The target is a density of 8.205 g/cm³ for In12CuAg2Au (Pmm2), within 0.010 g/cm³, and the setting to find is the biaxial strain in the (100) plane. The runs used PBEsol in VASP. The setup allows runs at -1.6, -0.8, 0, +0.8 and +1.6 % and at no other settings.

I started at 0 %, which gives 8.080 g/cm³. The value so far is too low. Since stretching a crystal usually lowers its density, the next run was -0.8 %, which gave 8.144 g/cm³. Drawing a straight line through the last two results puts the target near -1.56 %. I ran the nearest setting, -1.6 %, and got 8.212 g/cm³. That is within the tolerance of the target, so the search ends here.